**Finding the strain along [001] under uniaxial stress that gives ZrTiO4 (Cmmm) a target transverse strain**

This search looks for the strain along [001] under uniaxial stress at which ZrTiO4 (Cmmm) reaches a transverse strain of 0.481 %, within 0.050 %. I ran the calculations with PBE in the unnamed plane-wave code. In this setup, runs are possible only at -1.5, -0.75, +0.75 and +1.5 %.

Starting point: +1.5 %, result -0.507 %. At this point the result is too low. I know that a crystal that is stretched in one direction usually shrinks across it, so the next setting to try is -0.75 %. It gave 0.255 %. A straight line through the last two runs reaches the target at about -1.42 %. The nearest available setting is -1.5 %, which gave 0.511 %. The result lies within the tolerance of the target, so no further runs are needed.